# Finding the right effective electron mass among crystals of four elements

Among 11 crystals of four elements, one was sought with an effective electron mass of 0.57 mₑ, within 0.03 mₑ. The PW91 calculations, run in SIESTA, took one candidate at a time. The table below shows the minimum direct gap for every candidate, taken from earlier calculations.

```
candidate   structure  minimum direct gap (eV)
LiScHf2O6        Pmm2                      3.5
LaAlBi2O6          R3                      2.8
SrCaSn2O6      P4/mmm                      0.7
Li4H3IO3       P2_1/m                      4.4
MgZn3Cd2O6         Cm                      0.7
ScAlBi2O6          R3                      2.8
Y2BeAs2Te       P-6m2                      1.6
ScAlSb2O6        C2/m                      1.4
ZnAlTlO4          R3m                      0.9
Ba2GePbF12       C2/m                      2.6
Si2GeSnO8          C2                      2.9
```

Previous calculations on crystals of four elements had shown a tendency for the effective electron mass to be larger when the minimum direct gap was larger. That tendency guided which candidate came next.

1. The calculation for LiScHf2O6, the first candidate, gave 0.85 mₑ.
2. The value was too high, pointing to a smaller minimum direct gap. The next candidate, Ba2GePbF12 with 2.6 eV, gave 1.35 mₑ.
3. With Ba2GePbF12, the result drifted away from the target, showing that the minimum direct gap was not the whole story. The search carried on. Since the value was above the target, SrCaSn2O6 was tried next, with a smaller minimum direct gap of 0.7 eV. The result was 0.15 mₑ.
4. Joining the last two results with a straight line suggested a minimum direct gap near 1.4 eV. ScAlSb2O6, at 1.4 eV, was the nearest remaining choice and gave 0.22 mₑ.
5. Too low, and the search moved to a larger minimum direct gap, choosing Y2BeAs2Te (1.6 eV), which gave 0.58 mₑ.

The match was close enough to 0.57 mₑ, and the search among the crystals ended with this one.